A target Debye temperature among crystals that contain selenium

Using PBEsol in VASP, we calculate the Debye temperature of 13 crystals that contain selenium one at a time until one lies within 8.0 K of 301.4 K. The following table gives the volume per atom of the candidates, taken from earlier calculations.

```
candidate,volume per atom (Å³)
Cd3SeS2 (I-4m2),25.9
Li3NbTe3Se (R3m),33.0
Mg3HgSe2S2 (P3m1),25.0
CaSeO4 (I4_1/a),12.3
Mg4TeSe3 (P3m1),27.8
Ge3Te2Se (I4/mmm),24.4
Pb2SeS (Pmn2_1),27.1
CsLiSe (P4/nmm),28.0
SnPbTeSe (R3m),29.7
ZnAl2Se4 (I-4),23.6
IrAsSe (P2_13),17.5
Mg3SeS2 (Imm2),23.7
NaYSe2 (R-3m),24.9
```

Within crystals that contain selenium, earlier results show that the Debye temperature is mostly lower when the volume per atom is larger. Candidates are chosen with this in mind.

1. First we calculate CaSeO4: the Debye temperature is 453.6 K.
2. The result exceeds the target. We pick a crystal with a larger volume per atom, Mg3SeS2 at 23.7 Å³, and obtain 304.7 K.

This crystal is the one that was looked for, and the search ends.